This entry seeks, among 11 crystals of space group Pm, one with an effective electron mass of 0.26 mₑ, within 0.02 mₑ. The effective electron mass is calculated for one candidate at a time with r2SCAN in VASP.

Each candidate's minimum direct gap, taken from earlier calculations, is shown in the following table.

| candidate | minimum direct gap (eV) |
|---|---|
| HfZnAl2N4 | 2.96 |
| SiGe4SnN8 | 2.38 |
| In3BN4 | 0.46 |
| Zn7HgTe7Se | 1.00 |
| Ge3Sn3N8 | 1.13 |
| Sc2GaInN4 | 2.02 |
| Hf3SiGe2N8 | 2.52 |
| ZnCd3S4 | 1.74 |
| LaLuY2O6 | 4.52 |
| Si5Ge6Sn | 0.54 |
| ZrGe2SnO6 | 3.24 |

Earlier results for crystals of space group Pm show that those with a larger minimum direct gap mostly have a larger effective electron mass. This guides the choice among the candidates.

The search opens with ZrGe2SnO6, whose effective electron mass comes out as 0.66 mₑ. Too high a value calls for a smaller minimum direct gap. The candidate ZnCd3S4, with 1.74 eV, is calculated next and gives 0.17 mₑ. Joining the two latest results by a straight line points to a minimum direct gap of roughly 2.02 eV. Sc2GaInN4, with 2.02 eV, is nearest among those left and yields 0.21 mₑ. Linear estimate: a minimum direct gap near 2.37 eV. The closest remaining candidate is SiGe4SnN8, at 2.38 eV, with a result of 0.27 mₑ. This crystal matches the target of 0.26 mₑ and is the one that was looked for. The search ends after four runs.